For TaNb2N3 (Pmn2_1), which biaxial strain in the (001) plane gives a volume per atom of 10.82 Å³, within 0.03 Å³? We answer this with calculations in VASP, using PBE. A run may be requested at -1.6, -0.8, 0, +0.8 and +1.6 %, but not at any other setting.

The first run, at +1.6 %, gives 11.19 Å³.

The value so far is too high. Since stretching a crystal usually gives it more volume, the next setting to try is 0 %, which gives 10.94 Å³.

From the last two runs, a linear estimate places the target near -0.77 %. The run at -0.8 %, the nearest available, yields 10.81 Å³.

That is close enough to the target to count, and the search ends here.